Which of 13 crystals that contain mercury has a volume per atom of 25.99 Å³, within 0.60 Å³? The volume per atom is calculated with r2SCAN in the unnamed plane-wave code, one candidate at a time. For each candidate, the mean atomic mass is known in advance:

| candidate | structure | mean atomic mass (u) |
|---|---|---|
| HgS2 | rutile | 88 |
| CaHg2Ge2 | I4/mmm | 117 |
| HgS3 | P4/mmm | 74 |
| HgTe | NiAs type | 164 |
| YHg | CsCl type | 145 |
| Ag2HgSiSe4 | I-4 | 95 |
| HgTe | P1 | 164 |
| HgTe | Imm2 | 164 |
| Hg3S | P6/mmm | 158 |
| HgS | rock salt | 116 |
| HgTe | P3_121 | 164 |
| HgBr2 | rutile | 120 |
| HgH | NiAs type | 101 |

Among crystals that contain mercury, a higher mean atomic mass has mostly gone with a larger volume per atom in earlier results. The search uses this to pick the next candidate. First, HgS3 is calculated: 18.42 Å³. This is too low, so a crystal with a higher mean atomic mass is next: HgS, at 116 u. It gives 20.96 Å³. The target lies above this value, so YHg, at a higher mean atomic mass of 145 u, is calculated next: 25.41 Å³. The search ends with this crystal, which meets the target of 25.99 Å³ after three runs.